### Search among crystals that contain gallium for a given elastic constant C44

Sought among 13 crystals that contain gallium: an elastic constant C44 of 111.7 GPa, within 5.0 GPa. Candidates are calculated one at a time with SevenNet-l3i5+D3(BJ) in SevenNet 0.13.0.

Each candidate's formation energy is already known from earlier calculations:

```json
[
  {"candidate": "GaInSe2", "structure": "P6_3mc", "formation energy (eV/atom)": -0.494},
  {"candidate": "Sc8AlGaN10", "structure": "R-3m", "formation energy (eV/atom)": -1.829},
  {"candidate": "GaIn5Se5S", "structure": "P3m1", "formation energy (eV/atom)": -0.505},
  {"candidate": "ScGaIn2O6", "structure": "R3", "formation energy (eV/atom)": -2.177},
  {"candidate": "Y2GaInN4", "structure": "P-42m", "formation energy (eV/atom)": -0.836},
  {"candidate": "GaAlN2", "structure": "P3m1", "formation energy (eV/atom)": -1.074},
  {"candidate": "Al2GaInN4", "structure": "P-42m", "formation energy (eV/atom)": -0.873},
  {"candidate": "Y2Al3GaIn2O12", "structure": "R3", "formation energy (eV/atom)": -2.600},
  {"candidate": "ScAl2GaN4", "structure": "P4mm", "formation energy (eV/atom)": -1.204},
  {"candidate": "GaInSb2", "structure": "P3m1", "formation energy (eV/atom)": -0.047},
  {"candidate": "AlGaSbAs", "structure": "R3m", "formation energy (eV/atom)": -0.226},
  {"candidate": "Ga4Te2SeS", "structure": "P3m1", "formation energy (eV/atom)": -0.426},
  {"candidate": "Al4GaAs4P", "structure": "I-4", "formation energy (eV/atom)": -0.449}
]
```

Previous results for crystals that contain gallium mostly pair a higher formation energy with a lower elastic constant C44, and candidates are chosen accordingly.

Starting with AlGaSbAs: elastic constant C44 22.7 GPa. Below the target, so a lower formation energy is tried next. Sc8AlGaN10, at -1.829 eV/atom, gives 112.7 GPa. This crystal is the one looked for, and the search ends here.